The search concerns NaCl (rock salt): which biaxial strain in the (001) plane gives an in-plane stress of −0.81 GPa, within 0.10 GPa? It is carried out with optB88-vdW in VASP. Only the settings -1.5, -0.75, +0.75 and +1.5 % can be used for runs.

A first run at −1.5 % gives −1.16 GPa. The value so far is too low. Since more stretching needs more tensile stress, +0.75 % was run next. It gave 0.50 GPa. A straight line through the two latest results meets the target at about −1.03 %. The setting −0.75 % is taken as nearest and gives −0.55 GPa. The results of −1.5 % and −0.75 %, two neighbouring settings, lie on either side of −0.81 GPa. Neither is within the tolerance, so no setting is found. The nearer result is that of −0.75 %, −0.55 GPa. Interpolating linearly gives an estimate of about −1.07 %.

The runs are collected in the following table, in the order in which they were carried out.

| strain (%) | in-plane stress (GPa) |
|---|---|
| −1.5 | −1.16 |
| 0.75 | 0.50 |
| −0.75 | −0.55 |